The task is to pick out, from 15 crystals of space group R-3, one that has a mean nearest-neighbour distance of 1.48 Å within 0.03 Å. We calculate the mean nearest-neighbour distance for a single candidate at a time with r2SCAN, run in GPAW 26.7.0.

The table below gives the mean atomic mass of each candidate, a value we already know before the search begins.

| candidate | mean atomic mass (u) |
|---|---|
| In6WO12 | 56 |
| SiGe3O8 | 31 |
| ZnSiO3 | 28 |
| ZnSnO3 | 46 |
| C | 12 |
| NaBiF6 | 43 |
| MnZnC2O6 | 24 |
| NaSbF6 | 32 |
| KSbO3 | 42 |
| MgTiO3 | 24 |
| Si | 28 |
| BaSnF6 | 46 |
| AlInO3 | 38 |
| Li3SbS3 | 34 |
| ZnGeO3 | 37 |

To choose among the candidates, we rely on earlier results for crystals of space group R-3. In those, a higher mean atomic mass has mostly been accompanied by a larger mean nearest-neighbour distance.

We begin with SiGe3O8, whose mean nearest-neighbour distance comes out as 1.85 Å.

This is too high, so we next try a crystal with a lower mean atomic mass: C, whose mean atomic mass is 12 u. It gives 1.49 Å.

This crystal therefore meets the target of 1.48 Å within the tolerance, and the search stops after two runs.